## Finding the biaxial strain in the (001) plane that gives CeO2 (fluorite) a chosen minimum direct gap

Using r2SCAN in VASP 6.6.1, we look for the biaxial strain in the (001) plane at which CeO2 (fluorite) reaches a minimum direct gap of 2.225 eV, allowing a deviation of 0.010 eV. It is worth keeping in mind that the runs are limited to a fixed set of settings, namely 0, +0.75, +1.5 and +2.25 %.

We start at +1.5 % and obtain 2.147 eV. This value lies below the target. One run alone does not tell us in which direction to go, so we try +0.75 % next and obtain 2.205 eV.

The change was in the right direction, yet too small. Going further, to 0 %, gives 2.258 eV. The settings 0 % and +0.75 % are neighbours in the available range, and the target of 2.225 eV lies between their results, yet neither result falls within the tolerance. The closer of the two is +0.75 %, with 2.205 eV. A straight line between the two results reaches the target at about +0.47 %.